Matching a wanted band gap across crystals that contain oxygen

The question here is which of 13 crystals that contain oxygen has a band gap of 3.6 eV, within 0.1 eV. The band gap is calculated for one candidate at a time with WC in GPAW. The structures used here were relaxed beforehand with PBEsol, a separate method from the one used for the properties. The table below gives the mean atomic mass of each candidate, which is available before the search begins.

<table>
<tr><th>candidate</th><th>structure</th><th>mean atomic mass (u)</th></tr>
<tr><td>Nb2SbAsO8</td><td>P1</td><td>43</td></tr>
<tr><td>CsO</td><td>Immm</td><td>74</td></tr>
<tr><td>Li2TaNbO6</td><td>C2</td><td>38</td></tr>
<tr><td>HfSiGePbO8</td><td>Imm2</td><td>51</td></tr>
<tr><td>Sr2ZrTiO6</td><td>Fm-3m</td><td>41</td></tr>
<tr><td>LiInSn2O6</td><td>Pmm2</td><td>46</td></tr>
<tr><td>Ta3GeO8</td><td>I-42m</td><td>62</td></tr>
<tr><td>Si3GeO8</td><td>C2/m</td><td>24</td></tr>
<tr><td>Si2GeSnO8</td><td>Pm</td><td>31</td></tr>
<tr><td>V2SbAsO8</td><td>P1</td><td>36</td></tr>
<tr><td>TiSi3O8</td><td>R3m</td><td>22</td></tr>
<tr><td>ZrHfO4</td><td>P2_1/m</td><td>56</td></tr>
<tr><td>ZrSiO4</td><td>I4_1/a</td><td>31</td></tr>
</table>

Since, among crystals that contain oxygen, the band gap has mostly been smaller where the mean atomic mass is higher, the workflow takes this into account when choosing the next candidate.

The first candidate is Sr2ZrTiO6, whose band gap comes out as 2.5 eV. The result falls short of the target, so the search moves to Si2GeSnO8, whose mean atomic mass of 31 u is lower. It gives 2.3 eV. Contrary to the rule of thumb, Si2GeSnO8 lands further from the target, so the mean atomic mass cannot be the only factor. The search goes on. Since the result lies below the target, a crystal with a lower mean atomic mass is taken next: TiSi3O8, at 22 u, which gives 4.3 eV. A linear estimate based on the last two results points to a mean atomic mass of about 25 u, so Si3GeO8, whose mean atomic mass of 24 u is nearest among those left, is calculated next. It gives 3.6 eV. This crystal is therefore the one the search was looking for, and the search ends after four runs.